### The biaxial strain in the (0001) plane at which SnPbP2 (R3m) attains a prescribed band gap

For SnPbP2 (R3m), the biaxial strain in the (0001) plane is to be found at which the band gap equals 0.41 eV within 0.02 eV. To this end, a series of calculations is performed in VASP with PBE+D3(BJ). Runs were possible at 0, +1.5, +3 and +4.5 % only, and the discussion below is confined to these settings.

The search begins at 0 %, where the result is 0.46 eV. An extreme setting was chosen for the first run, and the result exceeds the target. Consequently the search is confined to one side of the range. The next run, at +1.5 %, returns 0.40 eV.

This is sufficiently close to the target value of 0.41 eV, and the search ends here. Interpolation between the calculated points indicates that exactly 0.41 eV would correspond to a setting of about +1.25 %.